**Setting the minimum direct gap of KLaZr2O6 (I-42m) through the pressure**

The question here is at which pressure the minimum direct gap of KLaZr2O6 (I-42m) reaches 3.594 eV, within 0.006 eV. I answered it with PBE calculations in CP2K 2026.2. Keep in mind that we can run it at 0, 1.5, 3 and 4.5 GPa, and at no other setting.

Starting at 0 GPa, the result was 3.512 eV. The first run was at one end of the available settings, and its result came out too low. That leaves only the settings on one side, so the next run used 1.5 GPa, which gives 3.555 eV.

A linear estimate from the last two runs gives about 2.9 GPa. The next run was therefore at 3 GPa, the nearest available setting, with a result of 3.597 eV. That meets the target within the tolerance, so there was no need to go further. In all, the search used three runs.